Target: a density of states near the Fermi level of 0.61 states/eV per atom for VN (WC type), within 0.02 states/eV per atom, reached by adjusting the thickness of a film with (11-20) faces. Method: PBE, in CP2K. Lattice and atomic positions were taken from an earlier relaxation carried out with PBEsol. Calculations are available only at the following settings: 4.1, 5.4, 6.8 and 8.1 Å.

Starting at 5.4 Å, the result is 0.76 states/eV per atom. The value is too high so far. To learn how it responds, the next run is at 6.8 Å, giving 0.65 states/eV per atom. The last step was not yet far enough. The next setting, 8.1 Å, lies beyond it and gives 0.61 states/eV per atom. That is within the tolerance, and no further run is needed.

For reference, every run from the steps above is collected here in the order it was made.

```
thickness (Å)  DOS within 0.2 eV of the Fermi level (states/eV per atom)
5.4                                                                 0.76
6.8                                                                 0.65
8.1                                                                 0.61
```